### Search over pressure for a specified minimum direct gap of Ga3As2P (P3m1)

We require the pressure that brings the minimum direct gap of Ga3As2P (P3m1) to 0.71 eV (tolerance 0.01 eV). Runs were made with Quantum ESPRESSO at the PBE level. Only the settings 0, 2, 4 and 6 GPa are available for calculation.

A first calculation at 0 GPa yields 0.49 eV. The first result, taken at the end of the range, falls short of the target. That leaves settings on one side only, and 2 GPa is tried next, giving 0.62 eV. A straight line through the last two runs reaches the target at about 3.4 GPa. The nearest available setting is 4 GPa, which gives 0.67 eV. The last two runs, joined by a straight line, point to about 5.6 GPa. The run at 6 GPa, the nearest available, gives 0.71 eV. That is close enough to the target, and the search stops at this point.